## The biaxial strain in the (100) plane that gives Si2GeO6 (C222) a chosen density

For Si2GeO6 (C222), the density depends on biaxial strain in the (100) plane. The aim is a value of 2.824 g/cm³, within 0.007 g/cm³. The calculations are done with PBEsol in the unnamed plane-wave code. The settings at which a calculation may be performed are restricted to 0, +1.2, +2.4 and +3.6 %.

At 0 %, the first run yields 2.836 g/cm³. So far the result was too high. It is known that stretching a crystal usually lowers its density. That pointed to +2.4 % as the next setting. The run gave 2.769 g/cm³. The target lies between the results at 0 % and +2.4 %. So the next run is at +1.2 %, between them. It gives 2.802 g/cm³. Here the search stops without success. The results for 0 % and +1.2 % lie on either side of 2.824 g/cm³. No setting sits between these two. Neither result falls within the tolerance. Of the two, 0 % is closer, giving 2.836 g/cm³. A linear estimate places the target near +0.4 %.

The table below lists every run. The runs appear in the order in which they were made.

```
strain (%)  density (g/cm³)
0                     2.836
2.4                   2.769
1.2                   2.802
```